### Screening crystals that contain aluminium for a given band gap

This section looks for a band gap of 1.86 eV, within 0.10 eV, among 9 crystals that contain aluminium. We compute the band gap of each candidate separately, with HSE03 in VASP. These calculations start from structures relaxed beforehand with PBEsol.

Each candidate is listed below with its known mean atomic mass.

```
candidate,structure,mean atomic mass (u)
ScAl2InN4,P3m1,34
Al3GaAsP3,Amm2,40
LaAlO3,P-6m2,43
AlGaInBiSb4,I-4,113
Al2Se3,R3,58
AlSbAs2,P3m1,75
MgAl2S4,spinel,30
Al2GaInTe4,I222,94
YScAl2N4,Cmmm,30
```

For crystals that contain aluminium, a higher mean atomic mass mostly goes with a smaller band gap. The search uses this trend to pick candidates.

We start with ScAl2InN4. The calculated band gap is 2.47 eV. Since the result is too high, Al3GaAsP3 comes next. Its mean atomic mass of 40 u is higher. The calculation gives 1.77 eV. This crystal meets the target of 1.86 eV. No more candidates need testing.